We want the volume per atom at which CdTe (zinc blende) has a band gap of 7.82 eV, to within 0.02 eV. The runs below use HF in the unnamed code. Keep in mind that the calculations are available at 31.605, 33.58, 34.239 and 34.897 Å³ and at no other settings.

At 34.239 Å³, the result is 7.45 eV. That is too low, and a single run does not tell us which way to move. A second run at 31.605 Å³ gives 7.81 eV. That meets the target within the tolerance, which ends the search after two runs.